**Search over strain along [001] under uniaxial stress for a target uniaxial stress in ScInN2 (P4/mmm)**

Sought here is the strain along [001] under uniaxial stress that gives ScInN2 (P4/mmm) a uniaxial stress of 2.6 GPa within 0.3 GPa. The values come from LDA in VASP 6.6.1. At settings other than -1, -0.5, +0.5 and +1 %, no runs can be done.

With +0.5 % as the starting point, the value is 1.3 GPa.

Next is +1 %, chosen because more stretching needs more tensile stress and the value so far is too low. It gives 2.5 GPa.

The target of 2.6 GPa is met within the tolerance, and the search is complete after two runs.